This section seeks, among 11 crystals of space group R-3m, a crystal whose band gap equals 2.2 eV to within 0.2 eV, with each candidate calculated in turn using GLLB-SC as implemented in GPAW. The geometries were not relaxed anew here, but taken from an earlier relaxation with PBEsol.

Already known for each candidate is the mean atomic mass, which the following table lists.

| candidate | mean atomic mass (u) |
|---|---|
| Rb2Sn2O3 | 65 |
| CdPbSe2 | 119 |
| Ge3Sn3N8 | 49 |
| KLiI2O8 | 36 |
| Cu2O | 48 |
| Zn2AlGa3O8 | 35 |
| ZrSn3S8 | 59 |
| LiAlO2 | 16 |
| Sr2AsBr | 83 |
| RbYS2 | 60 |
| SrCdF4 | 46 |

Earlier results for crystals of space group R-3m show that those with a higher mean atomic mass mostly have a smaller band gap, and this trend guides the choice of candidates.

The first candidate is CdPbSe2, and its band gap is calculated to be 0.8 eV. The result is too low, so a candidate with a lower mean atomic mass is needed, and Rb2Sn2O3, at 65 u, gives 2.3 eV. With this result, the crystal in question is identified as the one that was sought, after two runs in total.